Finding the biaxial strain in the (001) plane that gives CaSe (rock salt) the density we want

For CaSe (rock salt), we look for the biaxial strain in the (001) plane that brings the density to 3.883 g/cm³, within 0.010 g/cm³. Each run uses PBE+D3 in SIESTA. We can only run calculations at -1, 0, +1 and +2 %, so those are the settings we have to work with.

We start at 0 % and get 3.817 g/cm³. Right now we are too low. Here the physics helps: stretching a crystal usually lowers its density. That points us to -1 %, which gives 3.882 g/cm³. That is within the tolerance, so we stop here after two runs.